The aim here is to find the biaxial strain in the (0001) plane at which Sb (R-3m) has a strain normal to the plane of −1.156 %, within 0.200 %. The calculations use PBEsol in VASP 6.6.1. The available runs cover -2, -1, +1 and +2 %, and nothing in between or beyond.

A first calculation at +2 % comes out at −2.135 %. So far the result is too low. We know that a crystal that is stretched in a plane usually gets thinner across it, so the search moves to −1 %. That run gives 1.014 %.

Going by a straight line through the last two runs, the target should be at about +1.1 %. Running at the nearest setting, +1 %, gives −1.066 %. That is within the tolerance, so the search stops here.